Which of 13 crystals that contain gallium has a band gap of 2.506 eV, within 0.070 eV? Candidates are calculated one after another with MS2 in GPAW. Relaxation of the crystal structures had been carried out with PBEsol in advance. Known values of the mean atomic mass for all candidates are as follows.

| candidate | mean atomic mass (u) |
|---|---|
| GaInSbAs (P3m1) | 95 |
| GaIn2P3 (I-4m2) | 65 |
| AlGa7Sb2As6 (Pm) | 76 |
| AlGa2InP4 (P3m1) | 51 |
| Ga2InP3 (Imm2) | 58 |
| AlGaSbAs (P3m1) | 73 |
| Al2GaAu3Te6 (Cm) | 123 |
| LuGa3 (Cu3Au type) | 96 |
| GaCuO2 (P6_3/mmc) | 41 |
| GaInP2 (P3m1) | 62 |
| Ga3AlN4 (P-43m) | 37 |
| Ga2Cu2SeS3 (Pc) | 55 |
| GaBSbN (P3m1) | 54 |

For crystals that contain gallium, earlier calculations indicate that the band gap is mostly smaller where the mean atomic mass is higher. Candidates are selected with this in mind.

First, GaBSbN is calculated. Its band gap is 0.000 eV.

Since the value is too low, Ga3AlN4 is calculated next for its lower mean atomic mass of 37 u. The result is 2.507 eV.

The search among the crystals ends here, since this one fulfils the condition.